The question here is which of 12 crystals that contain zinc has a density of 4.43 g/cm³, within 0.04 g/cm³. The density is calculated with Stillinger-Weber in LAMMPS, one candidate at a time. The mean atomic mass of each candidate is already known and is listed below.

| candidate | mean atomic mass (u) |
|---|---|
| Zn4SeS3 (Amm2) | 54.6 |
| ZnCd2S3 (P3m1) | 64.4 |
| Zn3TeS2 (R3) | 64.6 |
| Zn5CdTe3Se3 (P31m) | 88.3 |
| Zn6Cd2SeS7 (P3m1) | 57.5 |
| Zn3Cd2S5 (R3m) | 58.1 |
| Zn3SeS2 (I-4m2) | 56.5 |
| Zn5Se2S3 (C2) | 58.1 |
| ZnHgSe2 (P6_3mc) | 106.0 |
| Zn3TeSe2 (I-4m2) | 80.3 |
| ZnCd4SeS4 (Cm) | 72.2 |
| Zn4CdTeSe4 (R3m) | 81.7 |

The choice is guided by a trend seen in earlier results for crystals that contain zinc: a higher mean atomic mass mostly comes with a higher density.

1. A first calculation for ZnCd2S3 yields a density of 4.65 g/cm³.
2. Since the result is too high, we move to Zn3Cd2S5, whose mean atomic mass of 58.1 u is lower. Its result is 4.45 g/cm³.

This is the crystal we wanted, and the search ended after two runs.